The pressure required for Ba2SrO3 (P-3m1) to have a lattice parameter c of 9.36 Å, within a tolerance of 0.01 Å, is found through a series of PW91 calculations in GPAW 26.7.0. Runs can be carried out at 0, 1, 2, 3 and 4 GPa, and at no other setting.

The search begins at 0 GPa, where the result is 9.48 Å.

It is known that pressure usually shortens the lattice parameters. As the result so far is too high, the search moves to 1 GPa, where the value is 9.44 Å.

Following a straight line through the two latest results leads to about 3.0 GPa. The nearest setting, 3 GPa, produces 9.37 Å.

This satisfies the tolerance, which concludes the search.